### Finding the biaxial strain in the (10-10) plane that sets the minimum direct gap of Na2BrCl (R-3m)

Here the biaxial strain in the (10-10) plane is varied until the minimum direct gap of Na2BrCl (R-3m) lies within 0.01 eV of 4.06 eV. Every run uses PBE+SOC and the program GPAW 26.7.0. All geometries were taken from earlier relaxations with PBE. Runs are available at -1, 0, +1 and +2 % only, so the answer must be sought among these settings.

The opening run is made at 0 %, and it returns 4.01 eV. Too low so far. To learn which way the value moves, we add a run at +2 %, which yields 3.89 eV.

From a linear estimate, about -0.8 % should hit the target. The closest available setting is -1 %, and its result is 4.06 eV. The value is now close enough to 4.06 eV, and no further runs are needed.